For GeSnPbC (P3m1), which pressure gives a volume per atom of 22.223 Å³, to within 0.070 Å³? Calculations with rev-vdW-DF2, run in VASP 6.6.1, will tell us. Calculations can only be run at the following settings: 0, 1, 2 and 4 GPa.

The first calculation is made at 1 GPa and gives 22.643 Å³. The current value is too high, and pressure lowers the volume per atom. This points towards 4 GPa, where the result is 21.611 Å³. From a straight line through the two most recent points, the target lies near 2.2 GPa. At 2 GPa, the nearest available setting, the result is 22.264 Å³. That is within the tolerance, so the search finishes after three runs.